Search for a target Drude plasma energy among elemental crystals

We sought the crystal among 11 elemental crystals whose Drude plasma energy is 9.24 eV, within 0.10 eV. The Drude plasma energy was calculated for one candidate at a time with optB88-vdW in SIESTA. The volume per atom of each candidate is known from earlier calculations and is listed below.

```
candidate  volume per atom (Å³)
Li (bcc)                 19.756
Ir (fcc)                 14.673
Pt (fcc)                 15.775
Pt (hcp)                 15.917
Na (bcc)                 35.642
Cd (hcp)                 21.909
Ta (bcc)                 18.143
Zn (hcp)                 14.050
Cu (fcc)                 11.701
Ru (hcp)                 13.948
Re (fcc)                 15.027
```

Earlier results for elemental crystals show that those with a larger volume per atom mostly have a lower Drude plasma energy. This trend guides the choice of candidates. Zn was calculated first and gave a Drude plasma energy of 9.09 eV. With the result below the target, we turned to Ru, whose volume per atom of 13.948 Å³ is smaller. It yielded 8.64 eV. Ru did not follow the rule of thumb, since its result lay further from the target. The volume per atom is thus only a partial guide. To raise the result, the next candidate needed a smaller volume per atom. Cu, with 11.701 Å³, gave 9.23 eV. It is therefore the crystal that was looked for. The search required three runs.